# Pressure as a means to set the mean nearest-neighbour distance of Sc2SeO2 (I4/mmm)

At which pressure does the mean nearest-neighbour distance of Sc2SeO2 (I4/mmm) come to 2.258 Å, within 0.003 Å? This is answered with rev-vdW-DF2 in VASP. Values can be obtained at 0, 5, 10 and 15 GPa, but not in between.

The first setting is 0 GPa. It gives 2.285 Å. The result so far is too high. Since pressure usually brings the atoms closer together, the next setting is 5 GPa. It gives 2.259 Å. This result, 2.259 Å at 5 GPa, meets the target of 2.258 Å. The search needed two runs.